**Searching films with (010) faces for a wanted density of states near the Fermi level**

We looked for a crystal among 10 films with (010) faces whose density of states near the Fermi level is 0.70 states/eV per atom, with a tolerance of 0.01 states/eV per atom. Each candidate was calculated in turn with PBE in Quantum ESPRESSO 7.5. For each candidate, the mean nearest-neighbour distance is known from previous calculations:

<table>
<tr><th>candidate</th><th>crystal structure</th><th>film</th><th>mean nearest-neighbour distance (Å)</th></tr>
<tr><td>W3SiGe5(010)</td><td>Fmm2</td><td>21.2 Å</td><td>2.622</td></tr>
<tr><td>Ti2CrN3(010)</td><td>Immm</td><td>8.4 Å</td><td>2.043</td></tr>
<tr><td>HfMoP2(010)</td><td>Imm2</td><td>5.1 Å</td><td>2.447</td></tr>
<tr><td>ZrTiW2C4(010)</td><td>C2/m</td><td>6.2 Å</td><td>2.074</td></tr>
<tr><td>ZrHfSi4(010)</td><td>Amm2</td><td>7.4 Å</td><td>2.514</td></tr>
<tr><td>YVSi2(010)</td><td>Pmc2_1</td><td>16.1 Å</td><td>2.535</td></tr>
<tr><td>Ta2NbCN2(010)</td><td>Amm2</td><td>9.2 Å</td><td>2.057</td></tr>
<tr><td>Hf2Nb3(010)</td><td>Fmmm</td><td>4.9 Å</td><td>2.765</td></tr>
<tr><td>TaNbCN(010)</td><td>Cm</td><td>6.0 Å</td><td>2.109</td></tr>
<tr><td>YNbSi4(010)</td><td>Amm2</td><td>5.5 Å</td><td>2.573</td></tr>
</table>

Previous results for films with (010) faces suggest that the mean nearest-neighbour distance and the density of states near the Fermi level tend to rise together: a larger mean nearest-neighbour distance mostly means a higher density of states near the Fermi level. We let this guide our choice.

For Ti2CrN3(010), our first candidate, we get a density of states near the Fermi level of 0.36 states/eV per atom.

This is lower than we want, so we went to HfMoP2(010), whose mean nearest-neighbour distance of 2.447 Å is larger. We get 0.71 states/eV per atom.

That is close enough, so this is the one.